Searching crystals that contain sulfur for a target volume per atom

The question is which of 14 crystals that contain sulfur has a volume per atom of 32.046 Å³ within 0.400 Å³. To answer it, we calculate the volume per atom with BEEF-vdW in VASP, taking the candidates one by one. The table below lists the mean atomic mass of every candidate, which is known in advance.

```
candidate	mean atomic mass (u)
Ga2CuAgTe2SeS (P1)	84.6
TlCuS2 (P-4m2)	83.0
MgCd5S6 (Cm)	64.9
Sr2Sb2S3O2 (C2/m)	60.8
ZnS (rock salt)	48.7
LiGaS2 (I-42d)	35.2
AlGaIn2S4 (I-42m)	56.8
InTlAg2S4 (I-4)	82.9
InCuSeS (Pmm2)	72.3
Zn6SeS5 (C2/m)	52.6
InAgS2 (I-42d)	71.7
AgHgSI (Pmma)	116.9
GaCuS2 (I-42d)	49.3
ZnS (P4_2/mnm)	48.7
```

Within crystals that contain sulfur, earlier results show that a larger volume per atom is mostly found together with a higher mean atomic mass, and we let this guide the choice.

The search opens with Ga2CuAgTe2SeS, whose calculated volume per atom is 26.651 Å³. To raise the result, a candidate with a higher mean atomic mass is selected: AgHgSI (116.9 u), giving 32.045 Å³. Since this is within the tolerance of the target, this crystal is the one we were looking for.